Target minimum direct gap of ZrNCl (R-3m): scan over biaxial strain in the (0001) plane

The task was to find the biaxial strain in the (0001) plane at which the minimum direct gap of ZrNCl (R-3m) reached 2.195 eV, within 0.020 eV. This was answered with calculations using LDA in Quantum ESPRESSO 7.5. Runs were limited to -4.5, -3, -1.5 and 0 %, and the answer was sought among these settings only.

At 0 %, the first calculation gave 2.080 eV. The opening run sat at one end of the range of settings, and its result was too low. That left settings on one side only, and the run at −1.5 % that followed gave 2.208 eV. The value fell within the tolerance around the target of 2.195 eV, which ended the search. Interpolation between the runs placed the exact value of 2.195 eV at about −1.35 %.